Which of 10 crystals that contain indium has a formation energy of -0.48 eV/atom, within 0.01 eV/atom? The formation energy is calculated with PBE+D3(BJ) in ABINIT 10.8.3, one candidate at a time.

Known values of the volume per atom, from earlier calculations:

| candidate | structure | volume per atom (Å³) |
|---|---|---|
| In4Te2SeS | Cm | 31.5 |
| In2SbP | P-4m2 | 30.1 |
| Ga3InSe2S2 | P3m1 | 24.2 |
| InSe | P6_3/mmc | 29.5 |
| GaInSe2 | P-6m2 | 26.9 |
| InSe | R3m | 29.3 |
| In4TeSe2S | P3m1 | 30.0 |
| GaInO2 | P-6m2 | 14.9 |
| In4Se3S | P3m1 | 28.7 |
| InTe | R3m | 35.3 |

For crystals that contain indium, earlier results link a larger volume per atom to a higher formation energy in most cases, which helps pick the next candidate.

First: GaInSe2. Result: -0.50 eV/atom.

Below the target. In4Se3S has a larger volume per atom, 28.7 Å³, and gives -0.50 eV/atom.

Since the value is too low, InSe (R3m) is tried next for its larger volume per atom of 29.3 Å³. It gives -0.48 eV/atom.

A match. Search finished after three runs.